## Finding the pressure at which VPt (Pmma) reaches a target lattice parameter a

We look for the pressure that brings the lattice parameter a of VPt (Pmma) to 4.3643 Å (tolerance 0.0030 Å), using r2SCAN in GPAW. Runs are possible only at 0, 2.5, 5 and 10 GPa.

The first run, at 0 GPa, gives 4.3933 Å. The current result is too high. It is known that pressure usually shortens the lattice parameters. This points to 5 GPa, which gives 4.3659 Å. This meets the target of 4.3643 Å within the tolerance, and the search stops.